### Searching crystals of space group Cmce for a wanted maximum atomic spin moment

Problem: which of 10 crystals of space group Cmce has a maximum atomic spin moment of 4.28 μB, within 0.20 μB? The maximum atomic spin moment is calculated with PBE+U in VASP, one candidate at a time.

For each candidate, earlier calculations provide the volume per atom:

| candidate | volume per atom (Å³) |
|---|---|
| Ba2MnF6 | 18.5 |
| Gd2GaCu2 | 20.6 |
| GdAuAs2 | 21.1 |
| V2Mn3O8 | 12.5 |
| Ti2Mn3O8 | 12.0 |
| RbBaMnO3 | 19.2 |
| Mn3Rh2O8 | 11.5 |
| V2Zn3O8 | 11.7 |
| MgMn2Ni2O8 | 10.9 |
| KBaFeO3 | 18.5 |

For crystals of space group Cmce, earlier results suggest that a larger volume per atom mostly comes with a larger maximum atomic spin moment. The candidates are picked with this in mind. First comes GdAuAs2. Its maximum atomic spin moment is 6.89 μB. Above the target: a smaller volume per atom is needed, and KBaFeO3, at 18.5 Å³, gives 4.10 μB. Since this result meets the target within the tolerance, this crystal is the answer.